### Screening crystals that contain phosphorus by effective hole mass

In this exercise, the effective hole mass of 13 crystals that contain phosphorus is calculated one candidate at a time, using PBEsol in GPAW, until one comes within 0.08 mₑ of 2.06 mₑ.

Earlier calculations have already provided the minimum direct gap for all the candidates, which are listed here.

| candidate | structure | minimum direct gap (eV) |
|---|---|---|
| CdAgPO4 | Cmcm | 1.701 |
| GaInP2 | P3m1 | 0.692 |
| Ga4As3P | Pc | 0.785 |
| Al4SbAs2P | I-42m | 1.093 |
| Al8As5P3 | Pm | 1.244 |
| Al3As2P | Cc | 1.562 |
| AuAsP2O7 | C2 | 2.388 |
| VPO5 | C2/m | 1.946 |
| AlP | zinc blende | 3.125 |
| KSnP | P6_3mc | 0.935 |
| In4AsP3 | Amm2 | 0.300 |
| Zn2PI | P3m1 | 0.747 |
| Al4As3P | P-43m | 1.229 |

To guide the choice, we rely on earlier results for crystals that contain phosphorus: where the minimum direct gap is larger, the effective hole mass is mostly larger as well.

For GaInP2, the first candidate, the calculated effective hole mass is 0.17 mₑ. Too low. A larger minimum direct gap should help, so AuAsP2O7 is next, with a minimum direct gap of 2.388 eV. It gives 2.04 mₑ. The search ends with AuAsP2O7, whose value of 2.04 mₑ is within the tolerance.